Search over thickness of a film with (10-10) faces for AlAgO2 (P6_3/mmc). Target mean nearest-neighbour distance: 1.939 Å ± 0.002 Å. Method PBEsol, program unnamed. Only 5, 7.5, 10 and 12.5 Å are open for calculation.

First run at 5 Å gives 1.898 Å.

Run one sat at the edge of the available settings and came out too low. With one side left to search, 7.5 Å is next. Result: 1.927 Å.

Moving further in the same direction, to 12.5 Å: 1.938 Å.

That meets the target of 1.939 Å within tolerance. Search closed after three runs.